Calculations with PBEsol in SIESTA 5.4.2 were used to determine at which biaxial strain in the (001) plane the density of Nb2SiC (P4/mmm) came to 6.65 g/cm³, within 0.02 g/cm³. Runs could be performed only at -2, -1, 0, +1 and +2 %.

Starting at 0 %, the first result was 6.76 g/cm³.

The value so far was too high. Since stretching a crystal usually lowers its density, the next run used +2 %, which gave 6.54 g/cm³.

A linear estimate from the last two runs put the target at about +1.0 %, so the next run was made at the nearest available setting, +1 %. It gave 6.65 g/cm³.

Since this fell within the tolerance, the search stopped after three runs.